Our target is a minimum direct gap of 0.762 eV, within 0.070 eV, among 9 crystals that contain phosphorus. The minimum direct gap is calculated one crystal at a time with HSE06 in the unnamed plane-wave code.

Here is the volume per atom for each candidate, taken from earlier calculations.

```
candidate    structure  volume per atom (Å³)
CdP2            Pna2_1                23.460
ZnP2            Pna2_1                19.991
Cd2Sn2AsP3          C2                26.179
Al2Ga4As3P3       P3m1                21.664
Ga2CuPS2         I-4m2                19.462
InP           wurtzite                25.689
Ga2In2AsP3        Pmm2                23.583
ZnAlPS             R3m                20.212
InHgPSe            R3m                27.335
```

Earlier results give a guide for crystals that contain phosphorus: when the volume per atom is larger, the minimum direct gap is mostly smaller.

Starting with CdP2, we get 2.430 eV.

Too high, so we move to a larger volume per atom and try InHgPSe (27.335 Å³), which gives 0.593 eV.

Drawing a straight line through the two latest results, we expect the target near a volume per atom of 26.979 Å³. We take Cd2Sn2AsP3 (26.179 Å³) and get 0.924 eV.

Let's close this search. Our rule and the runs so far tell us the right crystal should sit between 26.179 Å³ and 27.335 Å³ in volume per atom. There is no remaining candidate in that interval. Of everything we computed, Cd2Sn2AsP3 came closest, with 0.924 eV.